Locating a target minimum direct gap within crystals that contain sulfur

From a set of 12 crystals that contain sulfur, a crystal with a minimum direct gap of 1.650 eV, within 0.100 eV, is to be found by successive mBJ calculations with VASP. Prior to these calculations, all structures were relaxed with r2SCAN. The mean atomic mass of each candidate, known beforehand, is listed below.

| candidate | mean atomic mass (u) |
|---|---|
| MgAlInTe2S2 (C2) | 69.35 |
| MgCdSeS (Pmm2) | 61.94 |
| AgHgSbS3 (Cc) | 87.73 |
| AlGaCu2Se2S2 (C2) | 55.73 |
| Ba2ScNbS6 (Fm-3m) | 60.49 |
| Cd2Pb2TeSeS2 (Amm2) | 113.74 |
| Pb3Se2S (C2/m) | 135.27 |
| Li2CdSnS4 (Pmn2_1) | 46.66 |
| ZnAlInTe2S2 (C2) | 75.21 |
| KLaSiS4 (P2_1/m) | 47.76 |
| GeS2O6 (P2_1/c) | 25.86 |
| In4Cu4Se7S (Imm2) | 81.15 |

In previous results for crystals that contain sulfur, the mean atomic mass and the minimum direct gap tend to move in opposite directions, so a higher mean atomic mass is taken to indicate a smaller minimum direct gap when candidates are selected.

1. Calculation of the first candidate, Pb3Se2S, gives 1.049 eV.
2. The result lies below the target, and the next candidate is therefore Cd2Pb2TeSeS2, whose mean atomic mass is lower at 113.74 u. A value of 1.675 eV is obtained.

This crystal is therefore the one sought, and the search was ended after two runs.